Among 11 crystals of space group Imm2, we search for one whose Debye temperature is 701 K within 20 K. The candidates are calculated one by one with PET-OMat-S, using UPET. The table below gives the volume per atom for each candidate, taken from earlier calculations.

| candidate | volume per atom (Å³) |
|---|---|
| NbNiPt | 14.7 |
| CoNi2Pt2 | 13.0 |
| GaIn4Sb2P3 | 29.0 |
| InFe2Pb | 18.9 |
| Ni2PdPt2 | 13.8 |
| VNiCu | 11.8 |
| GaIn4As2P3 | 26.5 |
| Al3P2N | 16.8 |
| ZrV2CN2 | 10.2 |
| Al3PN2 | 13.3 |
| GaIn4Bi2P3 | 30.2 |

In crystals of space group Imm2, as earlier results show, the Debye temperature mostly decreases as the volume per atom becomes larger. This served as our guide in the search. We start with CoNi2Pt2, which gives 340 K. The last result falls short, so we go to ZrV2CN2, where the volume per atom is smaller (10.2 Å³). The calculation gives 695 K. This is the crystal we were looking for, so the search ends here.